**HfTaC2 (P-4m2): finding the biaxial strain in the (100) plane that gives a chosen mean nearest-neighbour distance**

For HfTaC2 (P-4m2), the mean nearest-neighbour distance depends on the biaxial strain in the (100) plane. Runs with vdW-DF in SIESTA are used to find where it equals 2.1208 Å, within 0.0010 Å. Only the settings -2, -1, 0, +1 and +2 % can be computed.

The search starts at +2 %, where the value is 2.1411 Å. The value so far is too high. It is known that stretching a crystal usually moves its atoms apart. The next setting is therefore 0 %, on the side this points to. It gives 2.1299 Å. A linear estimate from the last two runs puts the target near -1.6 %. We run at -2 %, the closest available setting, and obtain 2.1130 Å. A straight line through the last two runs reaches the target at about -1.1 %. The nearest available setting is -1 %, and it gives 2.1208 Å. The result falls within the tolerance around the target. The search is complete after four runs.